Calculations with PBEsol in VASP are used to find at which biaxial strain in the (001) plane the strain normal to the plane of AlGa2In3Sb6 (Cm) comes to 0.436 %, within 0.090 %. Runs could be performed at -1.5, -0.75, +0.75 and +1.5 % and at no other settings.

At +0.75 %, the first run yields -0.462 %.

Here the value was too low, and a crystal that is stretched in a plane usually gets thinner across it. The next setting chosen on that basis was -1.5 %, giving 0.894 %.

On a straight line through the two latest results, the target falls at about -0.74 %, and the run at -0.75 %, the nearest available setting, gives 0.449 %.

That result is within the tolerance, and no further runs were needed.